We have 13 crystals of space group I4/mmm. We want one whose mean nearest-neighbour distance is 2.8110 Å, give or take 0.0200 Å. The mean nearest-neighbour distance comes from PBE calculations in GPAW, one crystal after another. For every candidate, we already know the mean atomic mass:

| candidate | mean atomic mass (u) |
|---|---|
| LuCu2Si2 | 71.6 |
| Hf2Au | 184.7 |
| Cs2AgF4 | 64.2 |
| YCo2Ge2 | 70.4 |
| YGa2Pt2 | 123.7 |
| CaSe2 | 66.0 |
| SrGa4 | 73.3 |
| NiAg3 | 95.6 |
| Cu3AuBr4 | 88.4 |
| Al3Mo | 44.2 |
| LiAg3 | 82.6 |
| SrAg2Si2 | 71.9 |
| Ta | 180.9 |

Among crystals of space group I4/mmm, earlier results link mean atomic mass and mean nearest-neighbour distance: those with a higher mean atomic mass mostly have a larger mean nearest-neighbour distance. This helps us pick.

The search begins with Cs2AgF4, which gives 2.4702 Å. Below the target. Next candidate: Ta, with a higher mean atomic mass of 180.9 u. Result: 2.7983 Å. So the search ends with this crystal, close enough to 2.8110 Å.